### Selecting from crystals of space group Pnma a crystal with a wanted density

Find, among 9 crystals of space group Pnma, one with a density of 7.13 g/cm³ within 0.40 g/cm³. Each candidate is calculated in turn with PBE in the unnamed code. For each candidate, the mean atomic mass is given:

\begin{tabular}{lr}
\hline
candidate & mean atomic mass (u) \\
\hline
Na & 22.99 \\
Sb2S3 & 67.94 \\
SiO & 22.04 \\
Ni2Si & 48.49 \\
WGe & 128.24 \\
GeSe & 75.80 \\
ZrGe & 81.93 \\
HfC & 95.25 \\
Sb & 121.76 \\
\hline
\end{tabular}

For crystals of space group Pnma, earlier results show that those with a higher mean atomic mass mostly have a higher density, so the choice follows mean atomic mass. Candidate 1 is Na, which gives 0.99 g/cm³. Since the value is too low, ZrGe follows, its mean atomic mass being higher at 81.93 u. It yields 7.16 g/cm³. This is the crystal sought, found after two runs.